Among 8 crystals with the fluorite structure, we seek one with a minimum direct gap of 3.96 eV, allowing a deviation of 0.20 eV. Each candidate is calculated separately with r2SCAN, using Quantum ESPRESSO 7.5. The calculations start from crystal structures that had previously been relaxed with PBE.

The table below gives the mean atomic mass of each candidate, which was already known before the search began.

```
candidate  mean atomic mass (u)
CaF2                       26.0
HfO2                       70.2
BeF2                       15.7
BaCl2                      69.4
CdF2                       50.1
ZrO2                       41.1
SrF2                       41.9
MgF2                       20.8
```

In earlier results for crystals with the fluorite structure, a smaller minimum direct gap mostly appears together with a higher mean atomic mass, and the search used this relation to decide which candidates to calculate. For BaCl2, the first crystal tried, the result is 6.09 eV. To bring the value down, the search turns to HfO2, which has a higher mean atomic mass of 70.2 u. Its result is 3.98 eV. With this the search ended, since this crystal meets the target of 3.96 eV, after two runs in total.